Target mean nearest-neighbour distance of Ti2Ni (antifluorite): scan in thickness of a film with (111) faces

This section finds the thickness of a film with (111) faces giving Ti2Ni (antifluorite) a mean nearest-neighbour distance of 2.483 Å, within 0.001 Å, using PBEsol calculations in VASP. Runs exist for 6.7, 10, 13.3 and 16.7 Å only. Other settings are not covered.

At 13.3 Å, the first calculation yields 2.480 Å. The value is below the target, and the direction of change is not yet known. A second run at 16.7 Å gives 2.483 Å. That lies within the tolerance, so no further runs are made.